We want to find the pressure that brings the lattice parameter a of Sc2SiGeO7 (Cm) to 6.377 Å, within 0.010 Å. The lattice parameter a is calculated with PBE, using VASP. The available settings are limited to 0, 4, 8 and 12 GPa, and no runs are possible between or beyond them.

We start at 0 GPa, which gives 6.569 Å. The value so far is too high. Since pressure usually shortens the lattice parameters, the next run moves to 4 GPa, which gives 6.502 Å. Drawing a straight line through the last two results gives about 11.5 GPa for the target. The closest setting that can be run is 12 GPa. It gives 6.376 Å. With this result inside the tolerance, the search for 6.377 Å is complete after three runs.